# Finding the strain along [110] under uniaxial stress that sets the uniaxial stress of GeSn3C2 (I-4m2)

The target is a uniaxial stress of 2.098 GPa for GeSn3C2 (I-4m2), with a tolerance of 0.200 GPa. The strain along [110] under uniaxial stress is varied, and each setting is calculated with PBE+D3(BJ) in VASP 6.6.1. Only the values -2, -1, +1 and +2 % can be sampled in the calculations.

The starting point is -2 %. It gives -1.834 GPa.

The last value was too low. It is known that more stretching needs more tensile stress. This points to +1 % as the next setting. The run gave 0.995 GPa.

From a straight line through the last two points, the target lies at about +2.2 %. The run at +2 % gives 2.027 GPa.

This meets the target of 2.098 GPa within the tolerance. The search ends.